# Finding the biaxial strain in the (001) plane that gives CrRh3 (Cu3Au type) a chosen mean nearest-neighbour distance

The aim is to find the biaxial strain in the (001) plane at which CrRh3 (Cu3Au type) has a mean nearest-neighbour distance of 2.6688 Å, within 0.0030 Å. The runs use MACE-MPA-0 in MACE. Calculations are available only at -2, -1, 0, +1 and +2 %.

The first run, at 0 %, gives 2.6944 Å. The last result was too high. In general, stretching a crystal usually moves its atoms apart. This led to -2 % as the next setting, with a result of 2.6405 Å. By a linear estimate, the target lies at about -0.9 %. The run is made at -1 %, the nearest possible setting. It yields 2.6675 Å. The result lies within the tolerance. No further runs were needed.